**Finding the strain along [100] under uniaxial stress that gives Sr2TiRuO6 (P4/mmm) a desired density**

At which strain along [100] under uniaxial stress does the density of Sr2TiRuO6 (P4/mmm) come to 5.594 g/cm³, within 0.006 g/cm³? We settle this by calculations with SevenNet-l3i5 in SevenNet. Calculations are available only at the following settings: -3, -1.5, 0, +1.5 and +3 %.

We begin at +1.5 % and obtain 5.611 g/cm³. With the result too high, we can rely on a simple physical fact: stretching a crystal usually lowers its density. The setting that this suggests next is +3 %, and it gives 5.579 g/cm³. Between +1.5 % and +3 % the result passes through 5.594 g/cm³, but no available setting lies close enough to it. The best we can offer is +3 %, which gives 5.579 g/cm³. If the results change linearly between the two settings, the target would be met at about +2.3 %.